The aim is to identify which of 13 point defects in crystals that contain silicon has a maximum gap near the Fermi level of 3.90 eV, to within 0.20 eV. The maximum gap near the Fermi level is calculated with PBEsol in the unnamed code, one candidate at a time.

Values of the distance to the site's neighbours, obtained in earlier calculations, are available for all candidates and are given below.

| candidate | crystal structure | defect | mean distance to neighbours (Å) |
|---|---|---|---|
| CdCu2SiTe4 | I-42m | Se-doped, cell of 32 atoms | 2.4684 |
| Si3GeO8 | Immm | Al-doped, cell of 48 atoms | 1.8645 |
| SiC | wurtzite | 4.17% Au | 2.1210 |
| Si3N4 | I-43d | 16.7% Al | 1.8380 |
| Zn2Si2As3P | C2 | Ga-doped, cell of 48 atoms | 2.4037 |
| SnSiO4 | Cmmm | 3.12% N | 2.0538 |
| ZnCu2SiSe4 | I-4 | Au-doped, cell of 32 atoms | 2.5298 |
| SiO2 | P4_12_12 | C-doped, cell of 48 atoms | 1.3924 |
| TiSiGeSnO8 | Imm2 | P-doped, cell of 36 atoms | 2.2767 |
| MgSiO3 | Pnma | As-doped, cell of 40 atoms | 2.2973 |
| Si2GeO6 | C2 | Sb-doped, cell of 36 atoms | 1.9689 |
| YScSiO5 | C2 | Cl-doped, cell of 32 atoms | 2.1351 |
| Sr3SiO | Pnma | 12.5% P | 2.7796 |

In selecting candidates, use is made of the observation, based on earlier results for point defects in crystals that contain silicon, that a larger distance to the site's neighbours is mostly associated with a smaller maximum gap near the Fermi level.

1. As the first candidate, C-doped SiO2 is calculated, yielding a maximum gap near the Fermi level of 5.52 eV.
2. This value is too high, so a crystal with a larger distance to the site's neighbours is considered next: Al-doped Si3GeO8, whose distance to the site's neighbours is 1.8645 Å. It gives 4.08 eV.

With this result, the crystal sought has been found, the target of 3.90 eV having been met after two runs.